# Identification among crystals that contain gallium of a crystal with a given minimum direct gap

This entry records the search for a crystal, among 13 crystals that contain gallium, with a minimum direct gap of 3.890 eV, within 0.100 eV. The minimum direct gap is calculated with WC in GPAW, one candidate at a time. Each candidate is listed below with its previously known mean atomic mass.

```
candidate	structure	mean atomic mass (u)
NaGaSe2	R-3m	62.7
YGaO3	cubic perovskite	41.3
GaPSe2S2	C2	53.8
AlGa3P4	P-4m2	45.0
LaGaO3	cubic perovskite	51.3
GaCu2BSe4	I-4	65.4
Ga4Sb2AsP	I-4	78.5
GaBO3	R-3c	25.7
AlGaS3	R32	38.6
BaZrGa2O6	P4/mmm	46.4
Ga2BAsP2	I-4m2	47.9
AlGaBAs3	P3m1	55.4
AlGa2P3	I-4m2	43.2
```

Previous results for crystals that contain gallium suggest that the minimum direct gap is mostly smaller when the mean atomic mass is higher, and the candidates are chosen accordingly.

Calculated first, GaPSe2S2 gives a minimum direct gap of 1.783 eV. With the value too low, GaBO3 is chosen next for its lower mean atomic mass of 25.7 u. The calculation returns 3.904 eV. This crystal therefore meets the target of 3.890 eV within the tolerance and is the one sought.